For HgS (P6_3mc), the biaxial strain in the (0001) plane is varied until the calculated mean nearest-neighbour distance equals 2.574 Å within 0.002 Å. All runs use WC in SIESTA 5.4.2. Calculations are available only at the settings 0, +0.75, +1.5 and +2.25 %.

The search begins at 0 %, where the result is 2.565 Å. At this stage the value was too low. It is known that stretching a crystal usually moves its atoms apart. The search therefore turned to +0.75 %, and the result was 2.571 Å.

A further step in the same direction is needed, as the target was not yet reached. At +1.5 %, the result is 2.579 Å. No setting satisfies the tolerance in this case. The results for +0.75 % and +1.5 %, which are neighbours among the available settings, bracket the target of 2.574 Å without either coming close enough. The best of them is +0.75 %, with 2.571 Å. On a straight line between the two results, the target corresponds to about +1.03 %.